## Screening crystals of space group P3m1 that contain nitrogen for a target band gap

Problem: which of 10 crystals of space group P3m1 that contain nitrogen has a band gap of 2.58 eV, to within 0.10 eV? We calculate the band gap with AM05 in VASP, one candidate at a time. Earlier calculations give the volume per atom of each candidate, as listed in the table below.

| candidate | volume per atom (Å³) |
|---|---|
| NbAlCN | 12.4 |
| GaBPN | 11.7 |
| NbVCN | 9.6 |
| Al2PN | 14.9 |
| AlGaBN3 | 9.2 |
| In2PN | 20.2 |
| Ga2PN | 15.5 |
| AlBN2 | 8.2 |
| ScAlInN3 | 10.7 |
| ScAl4BN6 | 10.3 |

Among crystals of space group P3m1 that contain nitrogen, a larger volume per atom has so far mostly gone with a smaller band gap. This guides the choice of the next candidate. We start with In2PN and obtain 0.00 eV. The result is below target, so Al2PN, with a smaller volume per atom of 14.9 Å³, is next. It gives 0.00 eV. As the value falls short of the target, the next candidate is chosen with a smaller volume per atom. This is AlGaBN3 (9.2 Å³), which yields 2.78 eV. A linear estimate from the last two points suggests a volume per atom near 9.6 Å³. The closest remaining candidate is NbVCN, at 9.6 Å³, which gives 0.00 eV. At this point the search has to stop. We were aiming for 2.58 eV, and the rule we followed, together with what the calculations gave, narrows the volume per atom to between 9.2 Å³ and 9.6 Å³. No untried candidate sits in that interval. Of all four runs, the one for AlGaBN3 came nearest, at 2.78 eV.